At which biaxial strain in the (0001) plane does the mean nearest-neighbour distance of Mo3SnS8 (P-6m2) reach 2.4417 Å, within 0.0007 Å? This is answered by calculations with r2SCAN+D3(BJ) in VASP 6.6.1. We can perform runs at -0.5, 0, +0.5 and +1 %, but at no other settings.

A first calculation at +0.5 % returns 2.4507 Å. The present result is too high, and stretching a crystal usually moves its atoms apart. This points to −0.5 % as the next setting. There the value comes out at 2.4416 Å.

The deviation from the target is now within the tolerance. The search therefore ends after two runs. For reference, interpolating between the runs gives about −0.489 % as the setting for exactly 2.4417 Å.